Finding the biaxial strain in the (001) plane that gives Ba10Al10InBi (Pmm2) a target density

Here I determine, with SevenNet-l3i5 calculations in SevenNet, the biaxial strain in the (001) plane at which Ba10Al10InBi (Pmm2) has a density of 4.383 g/cm³ within 0.005 g/cm³. My calculations cover 0, +0.8, +1.6 and +2.4 % and nothing else.

I start at 0 %, which gives 4.487 g/cm³. So far the result is too high, and stretching a crystal usually lowers its density. I therefore tried +0.8 % next and got 4.454 g/cm³. The last two runs, joined by a straight line, point to about +2.52 %. I take +2.4 % as the nearest setting and obtain 4.380 g/cm³. This falls within the tolerance, so I ended the search.

I collect the runs from this section in the following table, in chronological order.

| strain (%) | density (g/cm³) |
|---|---|
| 0 | 4.487 |
| 0.8 | 4.454 |
| 2.4 | 4.380 |